The question here is which of 15 crystals of four elements has a mean nearest-neighbour distance of 1.95 Å, to within 0.04 Å. I calculated the mean nearest-neighbour distance of the candidates one after another with PBEsol, using VASP 6.6.1.

The mean atomic mass of each candidate is already known and is listed in the table below.

```
candidate    structure  mean atomic mass (u)
ZrNbGe2O8        P-4m2                  38.1
Y2AlInN4         P-4m2                  47.0
Zr4Ti4Ag3Hg       I4mm                  90.0
CaTi2PbO6         Imm2                  43.9
CsKSnCl6         F-43m                  55.9
KNa2SbS4         I-42m                  41.9
Co2NiPt4Ir      P4/mmm                 143.6
HfNbRuN3          P3m1                  69.1
Al3Ga2InSb6         Cm                  88.8
Hf2WSiO8         I-4m2                  58.1
Ga3In3As5P          Cm                  79.9
Mg6TeSeS4         P3m1                  40.1
Ga5InAs4P2          R3                  68.8
Sr2NbBiO6         Pmm2                  57.3
Pb6Te3Se2S          Cm                 151.3
```

Among crystals of four elements, a higher mean atomic mass has in earlier calculations mostly gone together with a larger mean nearest-neighbour distance, and I relied on this to choose the next candidate.

The search opened with Co2NiPt4Ir, which yielded 2.61 Å. That is too high. Moving to a lower mean atomic mass, I calculated Al3Ga2InSb6, whose mean atomic mass is 88.8 u, and found 2.67 Å. With Al3Ga2InSb6, the value went the wrong way, despite the rule of thumb. I conclude that the mean atomic mass is not all that counts, and I continued with the remaining candidates. With the result too high, I selected ZrNbGe2O8, which has a lower mean atomic mass of 38.1 u. It yielded 1.95 Å. This crystal is therefore the one I was looking for.